Calculations with PET-OMat-S in UPET 0.3.1 were performed for one candidate at a time, to identify which of 12 crystals that contain lanthanum has a shear modulus of 55.92 GPa within 1.00 GPa. The volume per atom of each candidate, taken from earlier calculations, is listed below.

```
candidate	volume per atom (Å³)
LaZn2AlAs (P4/nmm)	20.742
LaFe2BiO6 (R-3)	15.413
LaZnPt2 (P4/mmm)	19.556
LaAl2As2 (P-3m1)	22.890
LaMnCo (Imma)	17.528
La2Al3In (Pmm2)	25.347
LaCoPtSi2 (I-4m2)	17.317
LaZnSi (P6_3/mmc)	22.602
RbKLa2S4 (C2/m)	30.331
La2ScFeO6 (R-3)	12.758
KLaTeS (R3m)	34.220
LaSi6 (Cmcm)	18.744
```

Within crystals that contain lanthanum, earlier results link a larger volume per atom to a lower shear modulus in most cases. The candidates were chosen on this basis.

First, LaZnPt2 was calculated. The result is 23.05 GPa. To raise the result, a candidate with a smaller volume per atom was selected: La2ScFeO6, with 12.758 Å³. It gives 55.52 GPa. This crystal is the one sought, and the search ends after two runs.